Which of 8 crystals of space group Pmm2 that contain sulfur had a band gap of 0.26 eV, within 0.04 eV? To find out, we calculated the band gap of one candidate at a time, using SCAN in VASP 6.6.1. We did not relax the structures in this step. They had already been relaxed with r2SCAN. We already had the mean atomic mass of all candidates, as shown in the table below.

| candidate | mean atomic mass (u) |
|---|---|
| KScTeS | 61 |
| CdHgTeS | 118 |
| Zr3TiS8 | 48 |
| HgPbTeS | 142 |
| KAlTeS | 56 |
| KInTeS | 78 |
| HgSnTeS | 120 |
| ZnHgTeS | 106 |

We used a trend seen in earlier results for crystals of space group Pmm2 that contain sulfur: those with a higher mean atomic mass mostly had a smaller band gap. This guided which candidate we picked. The first candidate was KInTeS, and its band gap came out as 0.17 eV. The result was below the target. We therefore picked KAlTeS, with a lower mean atomic mass of 56 u, and got 0.28 eV. Its result fell within the tolerance of the target, and we ended the search after two runs.